# Finding the right biaxial strain in the (001) plane for a target mean nearest-neighbour distance of TiH (P4_2/mmc)

We want to find the biaxial strain in the (001) plane at which TiH (P4_2/mmc) has a mean nearest-neighbour distance of 1.871 Å, to within 0.001 Å. The calculations use PW91 in SIESTA 5.4.2. Only the settings -1.5, 0, +1.5 and +3 % can actually be computed here.

Our first calculation is at +3 %, and it gives 1.886 Å. We are too high at the moment. Recall that stretching a crystal usually moves its atoms apart. Following that, we try +1.5 % next, which gives 1.879 Å. A linear estimate from the last two points puts the target near -0.2 %, so we run at 0 %, the closest setting, and get 1.871 Å. This is within tolerance: 1.871 Å at 0 %, found in three runs.